# Volume per atom of Pd3Sn (Cu3Au type) as a function of strain along [111] under uniaxial stress

The strain along [111] under uniaxial stress at which the volume per atom of Pd3Sn (Cu3Au type) reaches 16.091 Å³, within 0.007 Å³, is sought by calculations with MACE-MPA-0+D3(BJ) in MACE 0.3.16. Runs are restricted to -0.5, 0, +0.5 and +1 %.

At 0 %, a value of 16.043 Å³ is obtained in the first run. The value obtained so far is too low. Since stretching a crystal usually gives it more volume, +1 % was run next, and 16.113 Å³ was obtained.

A straight line through the last two runs reaches the target at about +0.69 %. The nearest available setting, +0.5 %, gives 16.077 Å³. Between the adjacent settings +0.5 % and +1 % the result passes 16.091 Å³, but neither run is within the tolerance. The search therefore ends with no setting found. 16.077 Å³, for +0.5 %, is the closest value, and a straight line between the two results reaches 16.091 Å³ at about +0.69 %.